At which thickness of a film with (111) faces does the minimum direct gap of K2PdCl6 (Fm-3m) come to 1.328 eV? The tolerance is 0.010 eV. Runs are done with PBE in VASP. The choice is limited to 5.7, 11.5, 17.2 and 23 Å. Runs at other settings are not possible.

Run 1, at 17.2 Å: 1.261 eV.
The value lies below the target. A second run at 11.5 Å should show the direction. It gives 1.327 eV.
The value is within the tolerance. The target was 1.328 eV. Runs made: two runs.